The question is at which strain along [001] under uniaxial stress the transverse strain of Mg2Si (antifluorite) reaches −0.23 %, within 0.05 %. Calculations with WC in SIESTA 5.4.2 answer it. Runs are possible only at the following settings: -3, -1.5, +1.5 and +3 %.

The search starts at −1.5 %. The result is 0.25 %. The current value is too high. It is known that a crystal that is stretched in one direction usually shrinks across it. The next setting is chosen on that basis. The run uses +3 %. It gives −0.46 %. The last two results define a straight line. It meets the target near +1.5 %. The next run is at +1.5 %, the nearest available setting, and gives −0.24 %. The condition is fulfilled. No further runs are needed.